Which of 15 crystals of space group R3m has a mean nearest-neighbour distance of 2.65 Å, within 0.03 Å? We calculate the mean nearest-neighbour distance one candidate at a time with MACE-MPA-0 in MACE. The mean atomic mass of each candidate is already known and listed below.

| candidate | mean atomic mass (u) |
|---|---|
| Al4Sb2AsP | 57.2 |
| Hf3CO8 | 56.3 |
| Mg3ZnO4 | 25.3 |
| Al8C4S3O | 23.5 |
| LiYNCl | 36.3 |
| Mg2Zn2SnO5 | 37.8 |
| Sn4TeS7 | 68.9 |
| SrZnTeSe | 89.9 |
| FeAuSe2 | 102.7 |
| Ge4Te3S | 88.2 |
| TiTaSiC | 67.2 |
| Mg2AsI | 62.6 |
| Al2In5Sb7 | 105.7 |
| MgAlGaSe4 | 62.4 |
| LiNbO3 | 29.6 |

The choice of the next candidate follows a trend seen in earlier results for crystals of space group R3m: a higher mean atomic mass mostly accompanies a larger mean nearest-neighbour distance. The first candidate is Al8C4S3O, with a mean nearest-neighbour distance of 1.99 Å. This is too low, so a crystal with a higher mean atomic mass follows: Sn4TeS7, with 68.9 u. It gives 2.63 Å. The search concludes with this crystal, which matches the target.